Finding a crystal with a target effective electron mass among crystals of four elements

I looked for a crystal among 10 crystals of four elements whose effective electron mass is 0.225 mₑ to within 0.010 mₑ, computing one at a time with PBE+D3(BJ) in SIESTA. Geometries come from an earlier relaxation with PBEsol. The band gap of every candidate is already known from previous calculations:

| candidate | structure | band gap (eV) |
|---|---|---|
| Al8Sb4AsP3 | R3m | 0.4 |
| Mg2Hg2OF6 | Pmmn | 2.1 |
| Cs4Sn3PbCl12 | Im-3m | 0.9 |
| Mg2Zn2OF6 | Pmmn | 4.1 |
| Al3SbAsP | Cm | 0.9 |
| Al2GaIn2N5 | R3m | 0.9 |
| AlGaIn2S6 | Cm | 1.1 |
| MgZn2CdO4 | P3m1 | 0.5 |
| La2AlGaO6 | P4/mcc | 3.5 |
| Mg2SiGeO6 | Cc | 3.6 |

Earlier results for crystals of four elements show that a larger band gap mostly goes with a larger effective electron mass, which guides the choice here. I started with AlGaIn2S6. Its effective electron mass comes out as 0.448 mₑ. Since the value is too high, the next candidate is Al8Sb4AsP3, whose band gap is smaller (0.4 eV). Result: 0.221 mₑ. This crystal fits, so the search stops.